## Tuning the volume per atom of LiF (rock salt) by share of Li replaced by Na

We determine the share of Li replaced by Na at which the volume per atom of LiF (rock salt) reaches 9.5 Å³, within 0.2 Å³, using PBEsol calculations in Quantum ESPRESSO. Calculations are available only at 0, 25, 75 and 100 %.

At 0 %, the first calculation yields 8.0 Å³. Starting from an extreme setting, the first run fell short of the target. With one side of the range excluded, 75 % was chosen next and gave 11.6 Å³. A straight line through the two most recent points meets the target near 31 %. The run at 25 %, the nearest possible setting, yields 9.5 Å³. With this, the search for 9.5 Å³ is complete after three runs.